# Selection of a crystal with a target work function from films with (100) faces

To find which of 12 films with (100) faces has a work function of 3.7 eV within 0.1 eV, calculations with LDA in GPAW were carried out candidate by candidate.

The following table gives the mean nearest-neighbour distance of the candidates, taken from earlier calculations.

| candidate | crystal structure | film | mean nearest-neighbour distance (Å) |
|---|---|---|---|
| Rb2PdTe2(100) | Immm | 4.0 Å | 2.81 |
| PdSe2(100) | Pa-3 | 9.3 Å | 2.44 |
| Nb2W2Mo(100) | C2/m | 12.9 Å | 2.62 |
| Al4CuRh(100) | I422 | 8.9 Å | 2.45 |
| Nb2W3Mo2(100) | C2/m | 4.9 Å | 2.61 |
| TiTaSi2(100) | Cmmm | 10.5 Å | 2.54 |
| CaBe2Ge2(100) | P4/nmm | 7.9 Å | 2.41 |
| W3Si4Ge2(100) | – | 12 Å, Si at the surface | 2.51 |
| Si2Ge2SnC(100) | Imm2 | 7.5 Å | 2.06 |
| MnGaSn(100) | P4/nmm | 10.1 Å | 2.51 |
| NiPtGe2(100) | Pmn2_1 | 7.1 Å | 2.36 |
| TiMo(100) | Cmmm | 10.9 Å | 2.56 |

For films with (100) faces, earlier results indicate that the work function is mostly smaller where the mean nearest-neighbour distance is larger. This was taken into account when the candidates were chosen. The search was begun with Nb2W2Mo(100), for which 3.9 eV was obtained. The target having been exceeded, Rb2PdTe2(100) was chosen for its larger mean nearest-neighbour distance of 2.81 Å. Its calculation gave 3.7 eV. The search was accordingly concluded, this crystal being the one that was looked for.